Calculations with r2SCAN in VASP 6.6.1 are run on one candidate at a time to find which of 10 crystals that contain magnesium has a mean nearest-neighbour distance of 2.384 Å, within 0.040 Å. Before any calculation of the target property, the mean atomic mass of every candidate was already available, as listed below.

```
candidate	structure	mean atomic mass (u)
Mg3Al2N4	C2/c	20
Mg2ZrSiO6	R3	26
MgZnGe2O4	Cm	37
CaMgHN	Imma	20
MgHgTe2	Fd-3m	120
Mg3Zn2Cd3S8	Pm	50
MgIn2	I4/mmm	85
Mg4Zn2CoNiF16	P-1	27
MgPb4Se2S3	Cm	111
Mg2AlCuS4	I-42m	33
```

For crystals that contain magnesium, earlier results show that the mean atomic mass and the mean nearest-neighbour distance mostly rise together, with a higher mean atomic mass usually meaning a larger mean nearest-neighbour distance. This pattern guided which candidates were tried.

For MgZnGe2O4, the first crystal tried, the result is 1.940 Å. The value falls short, so MgIn2 is calculated next, as its mean atomic mass of 85 u is higher. This gives 3.156 Å. From a straight line through the previous two points, the target should correspond to a mean atomic mass of about 55 u. The candidate nearest to this is Mg3Zn2Cd3S8, with 50 u, which gives 2.410 Å. That result matches the target of 2.384 Å, so this crystal is the one that was sought.